### Screening crystals of space group P4/mmm for a given transverse speed of sound

This brief looks among 11 crystals of space group P4/mmm for one with a transverse speed of sound of 3.32 km/s, with a tolerance of 0.10 km/s. Runs use PBEsol in VASP, one candidate at a time. Known volumes per atom from earlier calculations, one per candidate:

| candidate | volume per atom (Å³) |
|---|---|
| CsNaI2 | 47.1 |
| TiMo3 | 15.3 |
| LaPdPb2 | 25.1 |
| ScAl2InN4 | 10.3 |
| CsKCl2 | 36.7 |
| CaSnPb2 | 27.8 |
| ZrTaCN | 11.4 |
| Ti2NiW | 14.4 |
| MgPt2W | 15.3 |
| Ba2SO | 27.0 |
| ScAl2In | 18.5 |

For crystals of space group P4/mmm, earlier results show volume per atom and transverse speed of sound mostly moving in opposite directions: a larger volume per atom usually means a lower transverse speed of sound. I pick candidates accordingly.

My first run is for ScAl2InN4. The transverse speed of sound is 5.30 km/s.

The result is above the target. Next is CaSnPb2, whose volume per atom is larger at 27.8 Å³. It gives 1.54 km/s.

Fitting a straight line to the last two results gives a volume per atom of about 19.5 Å³. The nearest candidate left is ScAl2In, at 18.5 Å³, which gives 3.46 km/s.

Too high. I pick LaPdPb2, with a larger volume per atom of 25.1 Å³, and get 1.56 km/s.

The search closes without a hit. Aiming at 3.32 km/s, I expected the wanted volume per atom to fall between 18.5 Å³ and 25.1 Å³, following the results so far and the search rule. No candidate left untried falls in that range. My closest result was 3.46 km/s, for ScAl2In.